At what biaxial strain in the plane normal to [001] does Lu (hcp) reach a pressure of -0.6 GPa, within 0.1 GPa? I addressed this with a series of PBE calculations in the unnamed code. Calculations can be carried out only at the following settings: -2.5, -2, -1.5, -1, -0.5, +0.5, +1, +1.5, +2.5 and +3 %.

The first run, at -2.5 %, gave 1.9 GPa.

It is known that stretching a crystal lowers the pressure in it. As my value so far was too high, I moved to -0.5 %, where the calculation gave 0.4 GPa.

From a linear estimate through the last two points, the target should lie at roughly +0.83 %. I chose +1 % as the nearest available setting, which gave -0.7 GPa.

This is close enough to -0.6 GPa to fall within the tolerance, so no further runs were needed.